# MoN (P6_3/mmc): adjusting share of Mo replaced by Na to reach a chosen density of states near the Fermi level

This search fixes the share of Mo replaced by Na for which MoN (P6_3/mmc) reaches a density of states near the Fermi level of 0.282 states/eV per atom, give or take 0.003 states/eV per atom. Calculations: HSE06, the unnamed code. The only settings we can calculate are 0, 2.78, 6.25 and 25 %.

The run at 25 % gives 0.115 states/eV per atom.

The first run sits at an end of the available settings and comes out too low. That leaves settings on one side only. Next is 6.25 %, which gives 0.276 states/eV per atom.

The value moves toward the target but does not reach it, so we go further to 2.78 %: 0.284 states/eV per atom.

That is within the tolerance. The search takes three runs in total.

An interpolation between the runs puts an exact 0.282 states/eV per atom near 3.65 %.